Which of the crystals of space group I-4 reaches the wanted elastic constant C11

The aim is to find, among 12 crystals of space group I-4, one with an elastic constant C11 of 228 GPa, within 7 GPa. Candidates are calculated one after another with PET-OMat-S+D3(BJ) in UPET 0.3.1.

Earlier calculations give the mean nearest-neighbour distance for each candidate, as listed below.

```
candidate   mean nearest-neighbour distance (Å)
YAlGa2N4                                   1.97
AlGaCu2Te4                                 2.57
TiCu2PbSe4                                 2.47
Ga4InAs4P                                  2.44
Mg2SiSnN4                                  1.88
ZnAgPS4                                    2.16
YScGa2N4                                   2.03
ZnAl2Se4                                   2.41
Si5CN8                                     1.64
MgCdGe2P4                                  2.38
InPS4                                      2.13
Ga4InAsP4                                  2.39
```

The search relies on a trend seen in earlier results for crystals of space group I-4. Those with a larger mean nearest-neighbour distance mostly have a lower elastic constant C11. YScGa2N4 is calculated first. The result is 199 GPa. Since the value is too low, YAlGa2N4 is chosen next for its smaller mean nearest-neighbour distance, 1.97 Å. It gives 228 GPa. This is the crystal the search was aiming for.